**The biaxial strain in the (0001) plane at which HfS2 (CdI2 type) reaches a desired minimum direct gap**

This search asks which biaxial strain in the (0001) plane gives HfS2 (CdI2 type) a minimum direct gap of 2.623 eV, to within 0.007 eV. Each step is a GLLB-SC calculation in GPAW. We take the structures as relaxed with PBE+D3(BJ) and do not relax them again. We can compute the crystal only at -1.5, -1, -0.5 and 0 %.

The search opens at 0 % with a result of 2.757 eV. No setting lies past the first one, and that first run gives a value that is too high. The search therefore turns to the remaining side and tries -0.5 %, which produces 2.727 eV. That step helped but fell short, and the next run goes further, to -1 %, yielding 2.678 eV. A straight line through the last two runs reaches the target at about -1.56 %. The nearest available setting is -1.5 %, and it gives 2.626 eV. The value falls inside the tolerance around the target, which ends the search after four runs.